Selection from crystals of space group P-6m2 by mean nearest-neighbour distance

The question was which of 13 crystals of space group P-6m2 has a mean nearest-neighbour distance of 2.489 Å, within 0.008 Å. The mean nearest-neighbour distance was calculated with PBE+D3(BJ) in VASP 6.6.1, for one candidate at a time.

The following table lists the mean atomic mass of each candidate, as already known:

| candidate | mean atomic mass (u) |
|---|---|
| TaMoP2Cl2 | 68.3 |
| TiWMo2Se8 | 87.9 |
| MoAsF | 63.3 |
| VMnS4 | 39.0 |
| NbMoSe2S2 | 68.5 |
| TaNbSe2S2 | 82.7 |
| VAlS4 | 34.4 |
| TaBi2SbCl2 | 131.9 |
| NbMnS4 | 46.0 |
| ZrVS4 | 45.1 |
| TaMnS4 | 60.7 |
| TiMoSe4 | 76.6 |
| ScIn2AsP2 | 68.6 |

In the search, use was made of earlier results for crystals of space group P-6m2, which show that a larger mean nearest-neighbour distance is mostly found together with a higher mean atomic mass. First, ScIn2AsP2 was calculated, with a result of 2.561 Å. The result exceeded the target, and TaMnS4, whose mean atomic mass was 60.7 u, was chosen for its lower mean atomic mass. It gave 2.372 Å. By a linear estimate through the last two results, the target lies at a mean atomic mass of about 65.6 u. Among the remaining candidates, MoAsF is closest, at 63.3 u, and gave 2.452 Å. To bring the result up, NbMoSe2S2 was taken next, as its mean atomic mass of 68.5 u is higher. It gave 2.486 Å. This crystal is therefore the one that was looked for, and the search was ended there.